On the biaxial strain in the (11-20) plane required for a chosen band gap in SiO2 (P6_222)

We determine the biaxial strain in the (11-20) plane at which the band gap of SiO2 (P6_222) reaches 5.528 eV to within 0.002 eV, using PBE calculations in GPAW. No settings other than -3, -1.5, 0 and +1.5 % were included in the calculations.

Starting at 0 %, we obtain 5.463 eV.
As the result lies below the target and the direction of change is not yet known, a second calculation is carried out at -1.5 %. It gives 5.528 eV.
This value meets the target within the tolerance, and no further calculations are required.